Which of 8 crystals of space group P3m1 that contain gold has a minimum optical phonon frequency of 74 cm⁻¹, within 2 cm⁻¹? You calculate the minimum optical phonon frequency for one candidate at a time with PBEsol in GPAW 26.7.0.

Earlier calculations give the mean nearest-neighbour distance for every candidate. We collect these values in the following table.

| candidate | mean nearest-neighbour distance (Å) |
|---|---|
| InAuTe2 | 2.744 |
| ScAuSe2 | 2.590 |
| InAuSb2 | 2.693 |
| InAuPdSn | 2.732 |
| BaInAuAs2 | 2.771 |
| Al2CuAu | 2.606 |
| CuAuSnBi | 2.693 |
| CoCuAuSn | 2.497 |

Among crystals of space group P3m1 that contain gold, those with a larger mean nearest-neighbour distance mostly have a lower minimum optical phonon frequency in earlier results, and this guides our choice. The first candidate is CoCuAuSn, and its minimum optical phonon frequency comes out as 104 cm⁻¹. That is too high, so the next candidate has a larger mean nearest-neighbour distance: Al2CuAu, with 2.606 Å. It gives 73 cm⁻¹. The value is close enough to 74 cm⁻¹, so this crystal is the answer.